The question: at which pressure does the change in volume per atom of Sr2ZrTiO6 (I4/m) reach −3.51 %, within 0.20 %? We answer it with PET-OMAD-S calculations in UPET 0.3.1. The setting is limited to a fixed set. It can take 2, 4, 6 and 8 GPa, and nothing in between.

Starting at 4 GPa gives −2.38 %.

Too high. With one point the direction is unclear. A second run at 2 GPa gives −1.22 %.

A straight line through the last two runs reaches the target at about 5.9 GPa. The nearest available setting is 6 GPa. It gives −3.47 %.

Close enough. The search stops after three runs.

For reference, the full list of runs follows. They are in the order they were done.

| pressure (GPa) | change in volume (%) |
|---|---|
| 4 | −2.38 |
| 2 | −1.22 |
| 6 | −3.47 |